Search among crystals that contain cobalt for a target elastic constant C33

Which of 9 crystals that contain cobalt has an elastic constant C33 of 200 GPa, within 4 GPa? The elastic constant C33 is calculated with MACE-MPA-0 in MACE, one candidate at a time.

The table gives the volume per atom of every candidate from earlier calculations.

| candidate | structure | volume per atom (Å³) |
|---|---|---|
| AlInCoRu | P4mm | 14.427 |
| Co2Ni2Pt3Ru | P4mm | 13.184 |
| CoNiMoSi6 | I4mm | 13.843 |
| CoPdRuSi6 | I4mm | 14.643 |
| CoNiSi2P2 | R3m | 13.146 |
| Co3Ni4Cu | P3m1 | 11.058 |
| CoPd8 | I4/mmm | 15.048 |
| Cr3Co3Bi2 | P-6m2 | 15.207 |
| Fe3Co2Pd7 | P-4m2 | 14.110 |

Within crystals that contain cobalt, earlier results show volume per atom and elastic constant C33 mostly moving in opposite directions, a larger volume per atom with a lower elastic constant C33. This guides the search.

For Co3Ni4Cu, the first candidate, the elastic constant C33 is 346 GPa.

The value lies above the target, so AlInCoRu is chosen for its larger volume per atom, 14.427 Å³. It yields 202 GPa.

This is within the tolerance, and the search stops at this crystal after two runs.